The question is at which biaxial strain in the (001) plane the mean nearest-neighbour distance of ZnTe (zinc blende) reaches 2.6611 Å. A tolerance of 0.0009 Å is allowed. Calculations with PBE+D3(BJ) in CP2K 2026.2 answer it. We can run the calculation at 0, +0.8, +1.6 and +2.4 %, and at no other setting.

A run at 0 % comes first. It returns 2.6489 Å. The value so far is too low. We know that stretching a crystal usually moves its atoms apart. The next setting is therefore +0.8 %. It gives 2.6549 Å. The linear estimate from the last two runs is about +1.63 %. We run the nearest setting, +1.6 %. The result is 2.6609 Å. The result is close enough to 2.6611 Å. No further run is needed.